Searching over the strain along [0001] under uniaxial stress for a wanted density in Ti3V2N5 (R-3m)

The aim is to find the strain along [0001] under uniaxial stress at which Ti3V2N5 (R-3m) has a density of 5.66 g/cm³, to within 0.01 g/cm³. The runs use r2SCAN in VASP. Keep in mind that runs are restricted to 0, +1, +2 and +3 %.

The first run, at 0 %, gives 5.72 g/cm³. The value so far is too high. Since stretching a crystal usually lowers its density, the next setting to try is +1 %. It gives 5.69 g/cm³. The last two runs, joined by a straight line, point to about +2.0 %. So the next run is at +2 %, the nearest setting available, and it gives 5.66 g/cm³. This meets the target, and we stop.

Below is a summary of the runs, in the sequence they were carried out.

| strain (%) | density (g/cm³) |
|---|---|
| 0 | 5.72 |
| 1 | 5.69 |
| 2 | 5.66 |